Looking among films that contain indium for one with the wanted ionisation energy

Which of these 15 films that contain indium has an ionisation energy of 5.21 eV, within 0.04 eV? To find out, I calculate the ionisation energy for one candidate at a time with PBE+D4 in VASP 6.6.1. I should mention that the geometries were relaxed with PBEsol before these calculations were done.

We already have the band gap of each candidate from earlier calculations. I have listed them here:

| candidate | crystal structure | film | band gap (eV) |
|---|---|---|---|
| In2SbP(110) | – | 8 Å, Sb at the surface | 0.505 |
| GaIn2SbAs2(11-20) | P3m1 | 6.5 Å | 0.346 |
| In2AsN(110) | – | 9 Å, N at the surface | 0.164 |
| In3Sb2As(010) | Imm2 | 6.8 Å | 0.258 |
| Ga5In2N7(110) | – | 11 Å, In at the surface | 0.233 |
| LiInAsCl(11-20) | R3m | 6.3 Å | 1.082 |
| GaInAsP(11-20) | P3m1 | 8.1 Å | 1.461 |
| InAs(110) | – | 9 Å, As at the surface | 0.869 |
| InP(110) | – | 8 Å, P at the surface | 1.326 |
| InN(11-20) | wurtzite | 7.1 Å | 0.553 |
| In2SbAs(110) | – | 9 Å, Sb at the surface | 0.643 |
| GaInO3(0001) | R-3 | 4.7 Å | 1.361 |
| In2AsP(110) | – | 8 Å, As at the surface | 1.139 |
| InS(001) | Pnnm | 3.9 Å | 1.471 |
| In2O3(110) | C2/m | 12.7 Å | 0.987 |

Among films that contain indium, a larger band gap has mostly gone with a higher ionisation energy in earlier results. That helped decide which candidate to try. First came LiInAsCl(11-20). Its ionisation energy came out at 5.02 eV. The result lies below the target. The next candidate was InP(110), with a larger band gap of 1.326 eV, and it gave 5.22 eV. That matches the target of 5.21 eV within the tolerance, so this is the crystal I was looking for. It took two runs to find it.